A target band gap in crystals of two elements

The goal: among 13 crystals of two elements, find a band gap of 3.944 eV. Within 0.200 eV is fine. The band gap comes from rSCAN, run in VASP 6.6.1, candidate by candidate. Structures first, then these numbers. The structures were relaxed with PBEsol. Here's the mean atomic mass of each candidate. That part is known already.

```
candidate,mean atomic mass (u)
Bi2O3 (R-3c),93.2
FeGe (P2_13),64.2
VGa3 (Pm-3n),65.0
ZrO2 (rutile),41.1
GaSb (zinc blende),95.7
NaSb (P4/mmm),72.4
YF3 (P-3m1),36.5
BN (zinc blende),12.4
TiO2 (P3_121),26.6
TaSn (P6_3/mmc),149.8
CoRh (R-3m),80.9
GaPd (P2_13),88.1
Si3Ge (Fmm2),39.2
```

Earlier results on crystals of two elements tell us something. Mean atomic masses and band gaps mostly move in opposite directions there. A higher mean atomic mass points to a smaller band gap. That guides the search. Let's begin with Bi2O3. We get 2.438 eV. That's below the target. We go for a lower mean atomic mass: NaSb, with 72.4 u. Result: 0.000 eV. The result for NaSb moved away from the target. That goes against the rule of thumb. So the mean atomic mass isn't all that counts. We keep going. Because the result is too low, we choose BN next, whose mean atomic mass of 12.4 u is lower. Its value is 5.016 eV. Linear estimate: a mean atomic mass of about 25.2 u. Closest remaining: TiO2, at 26.6 u. Value: 3.853 eV. This crystal fits. The search ends here.